Goal: a band gap of 0.678 eV (tolerance 0.030 eV) for CdSe (zinc blende), by adjusting the share of Se replaced by S. Method: PBE+D3 in CP2K. In this setup, runs are possible only at 0, 25, 50, 75 and 100 %.

I began with a run at 75 %, which gave 0.918 eV.

With the value too high and only one run done, I chose 25 % as a probe. It gave 0.657 eV.

With 0.657 eV at 25 %, the target of 0.678 eV is met after two runs.

The exact target of 0.678 eV corresponds to roughly 29.0 %, interpolated between the runs.